To find the thickness of a film with (10-10) faces at which NiRu (R-3m) has a density of states near the Fermi level of 1.93 states/eV per atom, within 0.02 states/eV per atom, a series of PBEsol calculations was run in VASP. Only the settings 3.7, 4.5, 5.2 and 6 Å were available for the runs.

We start at 3.7 Å, where the calculation yields 2.04 states/eV per atom. The opening run sat at one end of the available settings, and the value it produced was too high. The remaining candidates all lie on one side, so 5.2 Å comes next. Its result is 1.90 states/eV per atom.

The target falls between the values obtained at 3.7 Å and 5.2 Å. A run at 4.5 Å, which lies between them, gives 1.94 states/eV per atom. The result lies within the tolerance, and the search is complete after three runs.

All runs are collected in the following table in the order in which they were carried out.

| thickness (Å) | DOS within 0.2 eV of the Fermi level (states/eV per atom) |
|---|---|
| 3.7 | 2.04 |
| 5.2 | 1.90 |
| 4.5 | 1.94 |